## On the share of Cu replaced by Cd required for a specified lattice parameter c in Al2Cu (I4/mcm)

Calculations with r2SCAN in the unnamed code are used to find the share of Cu replaced by Cd at which the lattice parameter c of Al2Cu (I4/mcm) matches 4.96 Å, with a tolerance of 0.01 Å. Runs were possible at 0, 6.25, 12.5 and 25 % only, and the discussion below is confined to these settings.

A first run is made at 0 %, yielding 4.78 Å. The value obtained at the extreme setting used first is too low. This leaves only the settings on one side to be examined, beginning with 6.25 %, for which the calculation gives 4.80 Å.

Although the change went the right way, it fell short of the target, so the setting is advanced to 25 %. The result there is 4.96 Å. The deviation from the target is within the tolerance. The search is accordingly complete after three runs.